### Pressure and the maximum atomic spin moment of FeAs (Pnma): locating a target value

The task is to find the pressure at which FeAs (Pnma) has a maximum atomic spin moment of 1.745 μB. A deviation of 0.020 μB is allowed. Each run is a calculation with r2SCAN, done in VASP. The crystal structures were relaxed beforehand with PBE. Only the following settings can be computed: 0, 5, 10 and 20 GPa.

The first run is at 0 GPa. It gives 1.893 μB. Since the first run sits at the end of the range and gives a value that is too high, only one direction is open. We try 5 GPa. This gives 1.740 μB. This meets the target of 1.745 μB within the tolerance. The search took two runs.